A band gap of 0.95 eV, within 0.04 eV, is sought among 9 crystals of space group R3m, calculating the candidates one by one with HSE06 in VASP. The geometries come from an earlier relaxation with rev-vdW-DF2. For all candidates, the mean atomic mass is known in advance:

```
candidate   mean atomic mass (u)
GeSe                        75.8
GeBi2Se4                   115.2
PbSb2Te2S2                 110.0
GeBiSbSe4                  102.8
GeBiSbTe4                  130.5
TaPb3PO8                    74.0
Zn3GeO4                     41.6
Sc2TeSe2                    75.1
SiPbP2                      74.3
```

Among crystals of space group R3m, a higher mean atomic mass has mostly come with a smaller band gap in earlier results, which guides the selection.

For GeSe, the first candidate, the band gap comes out as 0.69 eV. The result is too low, which points to a lower mean atomic mass. The next candidate is therefore TaPb3PO8, with a mean atomic mass of 74.0 u, and it gives 3.95 eV. Since the result is too high, Sc2TeSe2 is taken next, with its higher mean atomic mass of 75.1 u. It gives 0.96 eV. With this value inside the tolerance, the search is complete after three runs.